# Pressure as a control on the volume per atom of V (bcc)

Which pressure gives V (bcc) a volume per atom of 12.81 Å³, within 0.03 Å³, is the question here, and calculations with PBEsol in the unnamed code settle it. We restrict the runs to -2, -1, 0, 0.9, 2.1, 4.5, 9, 15, 22.5 and 30 GPa, and no intermediate settings are computed.

The search starts at 0 GPa, where the result is 12.95 Å³. The search now has a value that is too high. Because pressure lowers the volume per atom, it turns to 2.1 GPa, and this run produces 12.82 Å³. The value now falls within the tolerance, which ends the search after two runs.